### Locating the biaxial strain in the (010) plane at which WMoSe4 (Pmmn) attains a given mean nearest-neighbour distance

The aim was to find the biaxial strain in the (010) plane for which WMoSe4 (Pmmn) has a mean nearest-neighbour distance of 2.5344 Å, to a tolerance of 0.0005 Å. Calculations were carried out with PBE+D3(BJ) in VASP 6.6.1. Runs are available at -0.5, 0, +0.5 and +1 % and at no other settings.

The first run was performed at 0 % and gave 2.5310 Å. It is known that stretching a crystal usually moves its atoms apart. With the current value too low, the search moved to +1 %, where the result was 2.5372 Å.

A straight line through the last two points reaches the target at about +0.55 %. The nearest available setting is +0.5 %, which gave 2.5341 Å. With this value inside the tolerance, the search was concluded.